We seek the pressure that brings the lattice parameter a of HfMoCN (P-6) to 5.192 Å, within 0.004 Å, using MACE-MPA-0 calculations in MACE. Restriction: the setting is limited to 0, 4, 8 and 12 GPa.

Starting at 0 GPa: 5.268 Å. The value is too high. Given that pressure usually shortens the lattice parameters, the appropriate next setting is 4 GPa. The run with 4 GPa gives 5.239 Å. A straight line through the last two runs reaches the target at about 10.5 GPa. The nearest available setting is 12 GPa, which gives 5.190 Å. That meets the target of 5.192 Å within the tolerance, so no further run is needed.

Each run described above appears below, listed in the order it was made.

```
pressure (GPa)  a (Å)
0               5.268
4               5.239
12              5.190
```